For ZnAg6Si (Pmm2), we look for the biaxial strain in the (001) plane at which the volume per atom comes to 16.50 Å³, allowing a deviation of 0.02 Å³. Each run uses WC in SIESTA 5.4.2. Calculations are available only at the following settings: 0, +0.75, +1.5 and +2.25 %.

To start, we try +0.75 %, which gives 16.38 Å³.

So far the result is too low. We know that stretching a crystal usually gives it more volume. Following that, the next run uses +1.5 % and yields 16.50 Å³. We have reached the target of 16.50 Å³ within the tolerance, so we stop.